The task is to tune the strain along [010] under uniaxial stress for TiWO4 (Cmmm) until its density is 7.497 g/cm³, give or take 0.010 g/cm³. Each run is a PBEsol calculation in SIESTA. Runs are possible only at 0, +1, +2 and +3 %.

Starting at +1 % gives 7.578 g/cm³.

We try +2 % next, because the value is too high and stretching a crystal usually lowers its density. The run gives 7.527 g/cm³.

Draw a straight line through the last two points. It hits the target near +2.6 %. The next run is at +3 % and gives 7.475 g/cm³.

We stop here with no setting found. The results for +2 % and +3 % lie on either side of 7.497 g/cm³, and no setting lies between them. Both miss the tolerance. The closest result is 7.475 g/cm³, from +3 %. The target would be reached at about +2.6 % on a straight line.